The search covers 11 crystals that contain strontium, looking for a formation energy of −2.72 eV/atom with a tolerance of 0.10 eV/atom. Each candidate is calculated separately with PBE in GPAW 26.7.0. For each candidate, the volume per atom is known from earlier calculations and appears in the following table.

\begin{tabular}{lrr}
\hline
candidate & structure & volume per atom (Å³) \\
\hline
Sr4SO3 & Pm-3m & 20.692 \\
SrO & rock salt & 17.616 \\
Sr2SnPbO6 & C2/m & 14.511 \\
NaSrP & P-62m & 25.672 \\
SrAl2Ge2 & P-3m1 & 23.686 \\
SrSnS3 & R3m & 24.680 \\
Sr7Ca & Fm-3m & 53.064 \\
Sr2ZrTiO6 & P4/mmm & 13.341 \\
SrPbF4 & R-3m & 17.357 \\
SrHfNi2Sb2 & R3m & 22.472 \\
SrZrNi4Si4 & P4mm & 15.179 \\
\hline
\end{tabular}

Earlier results show a trend among crystals that contain strontium: the volume per atom and the formation energy mostly rise together, so a larger volume per atom points to a higher formation energy. The candidates are chosen accordingly.

1. The search opens with Sr2ZrTiO6, at −3.18 eV/atom.
2. A value that is too low calls for a larger volume per atom, so SrPbF4, whose volume per atom is 17.357 Å³, is calculated next, giving −3.14 eV/atom.
3. With the result below the target, the search moves to a larger volume per atom and takes Sr4SO3 (20.692 Å³), which gives −2.37 eV/atom.
4. The last two results, taken along a straight line, suggest a volume per atom of roughly 19.176 Å³. Among the candidates left, SrO with 17.616 Å³ is the closest match and gives −2.70 eV/atom.

This crystal meets the target of −2.72 eV/atom, so the search ends after four runs.